This search looked among 8 crystals that contain indium for one with a band gap of 0.96 eV, within 0.10 eV. Candidates were calculated one after another using revPBE in SIESTA. The crystal structures had been relaxed with LDA before these calculations. Known values of mean atomic mass for the candidates are listed below.

| candidate | structure | mean atomic mass (u) |
|---|---|---|
| Ga3InCu4O8 | C2/m | 44.14 |
| TiMnIn2O6 | P-6m2 | 42.84 |
| AlInO3 | R32 | 37.96 |
| Al2GaInO6 | P-3m1 | 33.45 |
| Al2GaInS6 | R3 | 43.09 |
| Ti2InAg | P4mm | 79.61 |
| Al2Ga2InAs5 | R3m | 68.28 |
| InN | NiAs type | 64.41 |

For crystals that contain indium, earlier results indicated that the band gap is mostly smaller where the mean atomic mass is higher. This was used to pick candidates.

First, Al2GaInS6 was calculated, giving 1.98 eV.

Since the value was too high, Al2Ga2InAs5 was calculated next, as its mean atomic mass of 68.28 u was higher. The result was 0.64 eV.

A linear estimate from the last two results placed the target near a mean atomic mass of 62.26 u. The closest remaining candidate was InN, at 64.41 u, which gave 0.00 eV.

Contrary to the rule of thumb, InN took the value further from the target. The mean atomic mass alone did not decide the outcome, and the search went on. To raise the value, a lower mean atomic mass was needed. Ga3InCu4O8, with a mean atomic mass of 44.14 u, came next and gave 0.95 eV.

This crystal met the target of 0.96 eV and was therefore the one sought.